In this section I try to find which of 12 crystals that contain bismuth has a band gap of 2.6 eV to within 0.1 eV, calculating the band gap of one candidate after another with LDA in VASP 6.6.1. The geometries were not relaxed as part of these calculations, but had been relaxed beforehand with HSE06. The table below lists the known mean atomic mass of all the candidates.

```
candidate  structure  mean atomic mass (u)
TaVBi2O8       I-4m2                  64.8
YBi3Se2O4       Amm2                  93.8
TaVBi2O8        P2/c                  64.8
NbBiO4        I4_1/a                  61.0
GaBiTeO6        P312                  55.8
Y3BiSe2O4       Amm2                  69.8
BiVO4       I4_1/amd                  54.0
Bi2SO2          Pnnm                  96.4
YBiSeO2         Cmcm                  81.8
TaBiO4      I4_1/amd                  75.7
SrBi2O6        P-31m                  66.8
Bi2SeO2       I4/mmm                 105.8
```

For crystals that contain bismuth, earlier results indicate that a higher mean atomic mass usually goes together with a smaller band gap. This helped in deciding which candidate to try. The search begins with GaBiTeO6, for which the calculation gives 2.4 eV. The result is too low, which points to a lower mean atomic mass. The next candidate is therefore BiVO4, with a mean atomic mass of 54.0 u, and it gives 2.6 eV. Since this result lies within the tolerance, this crystal is the one being looked for, and the search was complete after two runs.